**Control of the strain along [001] under uniaxial stress to set the mean nearest-neighbour distance of In (I4/mmm)**

Calculations with TM (VASP) are used to find the strain along [001] under uniaxial stress that brings the mean nearest-neighbour distance of In (I4/mmm) to 3.195 Å, within 0.002 Å. Calculations are available only at the following settings: 0, +1, +2 and +3 %.

The first run, at +2 %, gives 3.176 Å. The result is below the target. A single run does not indicate the direction, so +3 % is tested next, giving 3.163 Å. The linear estimate is +0.5 %. The nearest setting, +1 %, is calculated next and gives 3.185 Å. From a straight line through the last two runs, the target lies at about +0.1 %. The run at 0 %, the closest available setting, gives 3.195 Å. With this result inside the tolerance, the search concludes after four runs.